Search over the biaxial strain in the (001) plane for a specified mean nearest-neighbour distance in AlGa3In2N6 (Pm)

At what biaxial strain in the (001) plane does the mean nearest-neighbour distance of AlGa3In2N6 (Pm) reach 1.9678 Å, to within 0.0009 Å? This is answered with a series of PBE calculations in Quantum ESPRESSO. No intermediate settings are available, as runs are limited to -1.5, -0.75, 0, +0.75 and +1.5 %.

At 0 %, the initial run yields 1.9783 Å.

At this point the result is too high. It is known that stretching a crystal usually moves its atoms apart, so the search moves to -1.5 %, obtaining 1.9678 Å. With this value inside the tolerance, the workflow finishes.